The task is to find the share of Bi replaced by Y at which Bi2SeO2 (I4/mmm) has a lattice parameter a of 3.8159 Å, to within 0.0030 Å, using calculations with HSE03+SOC in the unnamed code. The set of possible settings is fixed: runs can be made at 0, 25, 50, 75 and 100 %, but not at any other value.

At 50 %, where we start, the calculation gives 3.8481 Å. That is above the target, but one point is not enough to know in which direction to move. A second run at 25 % gives 3.8593 Å.

The direction was wrong, so we move to the other side, to 100 %. The result is 3.8152 Å. That is close enough to the target of 3.8159 Å, and the search stops after three runs.